Calculations with HSE06 in VASP are used to search 11 films that contain germanium for one whose ionisation energy comes to 5.241 eV, allowing a deviation of 0.100 eV, with one candidate calculated at a time. Before these calculations were carried out, the crystal structures had been relaxed with a different method, PBE.

The band gap of each candidate, known from earlier calculations, is listed in the following table.

| candidate | crystal structure | film | band gap (eV) |
|---|---|---|---|
| ZnGeN2(11-20) | R3m | 9.7 Å | 1.2 |
| MgGeN2(11-20) | P3m1 | 8.1 Å | 1.9 |
| Si2GeSn(11-20) | P3m1 | 6.2 Å, H-capped | 2.7 |
| GeSnSb2Te5(010) | Cm | 12.4 Å | 0.8 |
| Ge5S2O8(001) | – | 9 Å, S at the surface | 2.7 |
| In2Ge2O7(110) | C2/m | 5.3 Å | 3.2 |
| Si3Ge2Sn(100) | Imm2 | 4.1 Å, H-capped | 2.3 |
| Ru2SiGe(001) | P2_1 | 9.7 Å | 0.4 |
| SiGe2C3(010) | Cm | 9.6 Å | 0.5 |
| Si2GeN4(001) | P2_1/m | 13.6 Å | 2.6 |
| GeTe(11-20) | R3m | 6.3 Å | 1.0 |

For films that contain germanium, earlier results indicate that a larger band gap mostly comes with a higher ionisation energy. This relation is used to direct the search.

1. The search opens with GeSnSb2Te5(010), for which the ionisation energy comes to 4.805 eV.
2. Since this is too low, a crystal with a larger band gap is taken next: ZnGeN2(11-20), with a band gap of 1.2 eV, which gives 6.067 eV.
3. A linear estimate from the two latest results gives a band gap of about 0.9 eV for the target, and GeTe(11-20), which at 1.0 eV comes nearest among the remaining crystals, gives 5.221 eV.

This crystal is therefore the one that was sought, and the search ends here.